The band gap of films that contain magnesium and the choice of a candidate

This search covers 9 films that contain magnesium. The target is a band gap of 2.205 eV, within 0.090 eV, calculated with PBEsol in Quantum ESPRESSO for one candidate at a time.

Earlier calculations give the mean nearest-neighbour distance of each candidate, listed below.

| candidate | crystal structure | film | mean nearest-neighbour distance (Å) |
|---|---|---|---|
| MgZnO2(11-20) | P3m1 | 9.8 Å | 1.93 |
| Mg3ZnO4(11-20) | R-3m | 6.0 Å | 2.00 |
| MgAl(001) | Fd-3m | 4.2 Å | 2.75 |
| MgGaAu2(10-10) | P6_3/mmc | 7.6 Å | 2.64 |
| MgAu(110) | CsCl type | 13.8 Å | 2.79 |
| MgO2(11-20) | R-3m | 7.9 Å | 1.66 |
| MgGeN2(11-20) | R3m | 8.0 Å | 1.86 |
| MgZn3O4(11-20) | P3m1 | 4.9 Å | 1.90 |
| MgO(10-10) | P6_3/mmc | 15.1 Å | 2.00 |

Among films that contain magnesium, a larger mean nearest-neighbour distance has in earlier results mostly gone with a smaller band gap. The search makes use of this.

Starting with MgZnO2(11-20), the result is 2.089 eV.

Since the result is too low, MgZn3O4(11-20) is chosen next for its smaller mean nearest-neighbour distance of 1.90 Å. The result is 1.907 eV.

With MgZn3O4(11-20), the value moved the wrong way, despite the guide. The mean nearest-neighbour distance does not account for everything, and further candidates are calculated. As the value is below the target, MgGeN2(11-20) is tried next, having a smaller mean nearest-neighbour distance (1.86 Å). It yields 0.727 eV.

Against the rule of thumb, MgGeN2(11-20) lies further from the target. Other factors besides the mean nearest-neighbour distance evidently play a part, and the search goes on. As the value is below the target, MgO2(11-20) is tried next, having a smaller mean nearest-neighbour distance (1.66 Å). It yields 2.232 eV.

This crystal fulfils the requirement. No further candidates are examined.